At which pressure does the change in volume per atom of CsYO2 (P6_3/mmc) come to -2.8 %, within 0.3 %? Calculations with SevenNet-l3i5, run in SevenNet 0.13.0, are used to answer this. The available settings are limited to 1.5, 3, 4.5 and 6 GPa.

A first run at 3 GPa gives -3.5 %.

The value is too low, and the direction to go is not yet clear. A second run at 4.5 GPa gives -5.0 %.

The step went the wrong way, so 1.5 GPa, on the other side, is tried next. It gives -1.8 %.

No available setting satisfies the tolerance. 1.5 GPa and 3 GPa are neighbours whose results enclose -2.8 %, but neither is close enough. 3 GPa is the closest, with -3.5 %. Linear interpolation between them gives about 2.4 GPa.